## Searching crystals that contain silicon for a given bulk modulus

Which of 10 crystals that contain silicon has a bulk modulus of 200 GPa, within 5 GPa? The bulk modulus is calculated with MACE-MPA-0 in MACE, one candidate at a time. Earlier calculations have already determined the volume per atom of each candidate. These values are listed here.

| candidate | volume per atom (Å³) |
|---|---|
| Si2GeSnC (Cm) | 18.43 |
| CoIrSiGe (Pmn2_1) | 14.00 |
| CoPtRuSi6 (Cmcm) | 14.80 |
| Pt6Si2Ge (P31m) | 15.27 |
| VWSi3Ge (Amm2) | 13.56 |
| RbLaSi2O6 (P4/mmm) | 10.53 |
| TaIr6SiGe (P-6) | 14.48 |
| ZrTiSi2 (P2_1/m) | 16.33 |
| ZrTaSi (Pnma) | 17.86 |
| Si2Ge3Sn (Imm2) | 23.84 |

For crystals that contain silicon, earlier results suggest that a larger volume per atom usually comes with a lower bulk modulus, so the choice follows that trend.

The calculation for ZrTiSi2, the first candidate, gives a bulk modulus of 150 GPa. A candidate with a smaller volume per atom should bring the value up. The next one is VWSi3Ge, whose volume per atom is 13.56 Å³, and it gives 198 GPa. With a result this close to 200 GPa, this crystal is the one looked for, and the search is complete.